# Finding the thickness of a film with (001) faces at which LiCl (rock salt) has the wanted band gap

Using PBE in GPAW, we search for the thickness of a film with (001) faces that brings the band gap of LiCl (rock salt) to 5.854 eV, accepting any result within 0.005 eV. The available settings are 7.7, 10.3, 12.9 and 15.4 Å, and any answer must come from this list.

Our first calculation was done at 15.4 Å. It gives 5.874 eV.

The first run already used the setting at the end of the range, and its value came out too high. Only settings on one side remain, so the next run used 10.3 Å, which gave 5.841 eV.

Since the results at 10.3 Å and 15.4 Å bracket the target, we chose 12.9 Å, which lies between them, and obtained 5.853 eV.

The value is within the tolerance, and we stopped the search at this point, after three runs in total.